## Searching crystals that contain nitrogen for a chosen density

Candidates are calculated one after another until one has a density of 12.90 g/cm³, within 0.40 g/cm³. The pool holds 16 crystals that contain nitrogen. The method is PBE in VASP.

The table gives the known mean atomic mass for every candidate.

```
candidate           mean atomic mass (u)
K2MgGaC6N6 (Fm-3m)                  20.5
Ga2PN (I4/mmm)                      46.1
W3N2 (P-62m)                       115.9
RuB2N3 (P3m1)                       27.5
Mg6ZrN (Pm-3)                       31.4
Ti2Ta3N5 (P-6m2)                    70.9
Si4N5 (P-6m2)                       20.3
La3N (Im-3m)                       107.7
ZrZnN (P4/mmm)                      56.9
W3N2 (P1)                          115.9
Ca2Ge2N (P3m1)                      47.9
Al3N (Cmmm)                         23.7
Si7N8O2 (P1)                        20.0
HfN (Amm2)                          96.2
ZrAl3B3N (P-62m)                    27.3
Be2N (R-3m)                         10.7
```

For crystals that contain nitrogen, the mean atomic mass and the density tend to rise together. A higher mean atomic mass usually means a higher density. The search uses this pattern.

The calculation for Mg6ZrN comes first. Its density is 2.54 g/cm³. The value is too low. The search moves to a higher mean atomic mass. For W3N2 (P-62m), with 115.9 u, the result is 13.16 g/cm³. The crystal matches the target within the tolerance. No further candidates are needed.